The pressure required for Ga3InTeSe3 (P3m1) to have a volume per atom of 22.72 Å³, within a tolerance of 0.20 Å³, is found through a series of LDA calculations in GPAW. Runs can be carried out at 0, 1.5, 3 and 6 GPa, and at no other setting.

The first run, at 1.5 GPa, gives 24.73 Å³. The value obtained so far is too high. Since pressure lowers the volume per atom, the next run uses 3 GPa, which gives 23.92 Å³. Following a straight line through the two latest results leads to about 5.2 GPa. The nearest setting, 6 GPa, produces 22.76 Å³. This satisfies the tolerance, which concludes the search.

In the order in which they were performed, the runs are as follows.

```
pressure (GPa)  volume per atom (Å³)
1.5                            24.73
3                              23.92
6                              22.76
```